The question is which of 9 crystals of space group P3m1 that contain sulfur reaches a minimum optical phonon frequency of 43.7 cm⁻¹ within 1.0 cm⁻¹. Each candidate gets its own MACE-MPA-0 calculation in MACE. From earlier calculations I already have the bulk modulus for every candidate, listed below.

```
candidate,bulk modulus (GPa)
ZnHg3Se2S2,44
Zn5CdSeS5,63
Mg3HgSeS3,51
Be3HgSeS3,74
Zn6TeSe4S,55
Cd4Hg2Te5S,34
ZrHfTiS6,94
Mg8TeSe3S4,49
MgHgS2,51
```

The choice is guided by earlier results for crystals of space group P3m1 that contain sulfur, where a higher bulk modulus has mostly come with a higher minimum optical phonon frequency. I start with Mg3HgSeS3, which gives 32.2 cm⁻¹. Too low, so I move to a higher bulk modulus and pick Zn5CdSeS5 (63 GPa). The result is 32.8 cm⁻¹. The value falls short, so the next candidate is Be3HgSeS3, with the higher bulk modulus of 74 GPa. I get 43.7 cm⁻¹. I stopped here, since this crystal fits the target of 43.7 cm⁻¹.